### Selection from crystals of two elements by density

Which of 14 crystals of two elements has a density of 2.804 g/cm³, within 0.500 g/cm³? Candidates are calculated one after another with GFN1-xTB in tblite 0.8.0. The mean atomic mass, already known for each candidate, is listed below.

\begin{tabular}{lr}
\hline
candidate & mean atomic mass (u) \\
\hline
TaW6 (I4/mmm) & 183.43 \\
SiGe5 (P-62m) & 65.21 \\
Si9Ge5 (R3m) & 43.99 \\
BiSe (zinc blende) & 143.98 \\
SiGe (NiAs type) & 50.36 \\
V2C (CdI2 type) & 37.96 \\
Ge9Sn (R3m) & 77.24 \\
SiC (Amm2) & 20.05 \\
PbC11 (P-6m2) & 28.28 \\
WS2 (P2\_1/c) & 82.65 \\
GeSn (R-3m) & 95.67 \\
TiC (WC type) & 29.94 \\
TiW6 (Fmmm) & 164.42 \\
SiSn (zinc blende) & 73.40 \\
\hline
\end{tabular}

In choosing among the candidates, use is made of the observation that, for crystals of two elements, a higher mean atomic mass mostly goes with a higher density.

The search starts with V2C, for which 5.858 g/cm³ is obtained.

The result is too high. SiC, whose mean atomic mass is lower at 20.05 u, follows and gives 2.911 g/cm³.

The crystal sought is thus identified after two runs.